**Finding the strain along [110] under uniaxial stress that gives GaBN2 (P-4m2) a chosen volume per atom**

Which strain along [110] under uniaxial stress yields a volume per atom of 8.299 Å³ (within 0.006 Å³) for GaBN2 (P-4m2)? We answer with HSE06 calculations in VASP 6.6.1. Runs are possible at -1, 0, +1 and +2 %, and at no other setting.

At 0 %, the first calculation yields 8.341 Å³. The current result is too high. We use the fact that stretching a crystal usually gives it more volume and choose -1 % as the next setting. This run gives 8.299 Å³. We accept this result, since it falls within the tolerance around the target 8.299 Å³. The search ends after two runs.